One at a time, 14 crystals of space group R-3m are calculated with MACE-MPA-0+D3(BJ) in MACE 0.3.16 until one has a maximum zone-centre phonon frequency without LO shift of 819.2 cm⁻¹, within 30.0 cm⁻¹. Earlier calculations give the bulk modulus of each candidate:

| candidate | bulk modulus (GPa) |
|---|---|
| LiInS2 | 66.0 |
| Li7Au2N3 | 83.5 |
| Li7Cu2N3 | 81.0 |
| As2Te2Se | 30.1 |
| CuInS2 | 65.0 |
| YSc2In2N5 | 176.1 |
| YSc4N5 | 190.5 |
| SiGe5N8 | 218.4 |
| Bi3SbSe6 | 36.7 |
| Bi3SbS6 | 30.6 |
| Y2AlIn2N5 | 172.2 |
| KSbS2 | 43.3 |
| Li7Ag2N3 | 71.4 |
| SiC5N8 | 306.3 |

Earlier results for crystals of space group R-3m show that those with a higher bulk modulus mostly have a higher maximum zone-centre phonon frequency without LO shift. This guides the choice. Calculated first, Bi3SbSe6 gives 194.7 cm⁻¹. The value is too low, so YSc4N5 is tried next for its higher bulk modulus of 190.5 GPa. It gives 647.5 cm⁻¹. By a straight line through the last two points, the target lies at a bulk modulus near 248.8 GPa. The closest candidate left, SiGe5N8 at 218.4 GPa, yields 836.3 cm⁻¹. Being close enough to 819.2 cm⁻¹, this crystal ends the search.